Searching among crystals that contain lutetium for a wanted formation energy

Which of 10 crystals that contain lutetium has a formation energy of -2.55 eV/atom, within 0.10 eV/atom? We calculate the formation energy with revPBE in SIESTA 5.4.2, one candidate at a time. Before we start, it helps to look at the mean nearest-neighbour distance of each candidate, which is known from earlier calculations.

```
candidate           mean nearest-neighbour distance (Å)
LuYTa2O8 (P2)                                     1.991
LaLuTaAsO8 (Cm)                                   1.974
LuAlSn (Imma)                                     2.940
LuTa2AlO8 (P2)                                    1.956
LuGa3O6 (R3)                                      2.003
LuNiPtSi2 (I4mm)                                  2.483
LuMg3 (Cu3Au type)                                3.282
Lu2MgC2 (P-3m1)                                   2.478
LuScTa2O8 (P2)                                    1.980
LuGaSn (Imma)                                     2.923
```

For crystals that contain lutetium, earlier results suggest that a larger mean nearest-neighbour distance usually goes with a higher formation energy. This helps us decide which candidate to try.

The first candidate is LuNiPtSi2, and its formation energy comes out as -0.75 eV/atom.

We are above the target, so we go to LaLuTaAsO8, whose mean nearest-neighbour distance of 1.974 Å is smaller. This gives -2.61 eV/atom.

This crystal matches the target closely enough, and the search is complete.